Screening films that contain bromine for a target electron affinity

This memo tracks a search over 14 films that contain bromine. Target electron affinity: 5.08 eV, within 0.10 eV. Runs use PBE in the unnamed code, one crystal at a time. From earlier calculations, the mean nearest-neighbour distance of every candidate is known. It is listed below.

```
candidate,crystal structure,film,mean nearest-neighbour distance (Å)
Sr2Ca3Br10(001),–,"11 Å, Sr at the surface",2.9167
CaBr2(001),rutile,6.6 Å,2.8107
KBrO3(11-20),R3m,9.1 Å,1.9062
Cd3Br2F4(111),–,"10 Å, Br at the surface",2.4565
Li3AgBrCl3(100),I4mm,12.9 Å,2.4794
LiBr(001),rock salt,8.3 Å,2.6825
Cs2BrCl(10-10),R-3m,7.4 Å,3.4045
Ca3Sn2Br10(001),–,"11 Å, Sn at the surface",2.8418
CsAuBr3(100),I4/mmm,4.0 Å,2.7183
Cs5Br2Cl3(110),–,"14 Å, Br at the surface",3.5238
BiSb2I2Br(100),P2_1,8.7 Å,2.8440
Ca3Pb2Br10(001),–,"11 Å, Pb at the surface",2.8746
CsKPtBr3Cl3(11-20),R3m,15.0 Å,2.6518
Cs4PBr(11-20),R-3m,15.6 Å,3.4880
```

The choice follows a trend seen in earlier results. For films that contain bromine, those with a larger mean nearest-neighbour distance mostly have a smaller electron affinity.

First candidate: Cs5Br2Cl3(110). Its electron affinity is 1.20 eV. The result is below target. We move to a smaller mean nearest-neighbour distance and pick Cd3Br2F4(111) (2.4565 Å). Result: 5.06 eV. This is the crystal that was looked for. The search ends after two runs.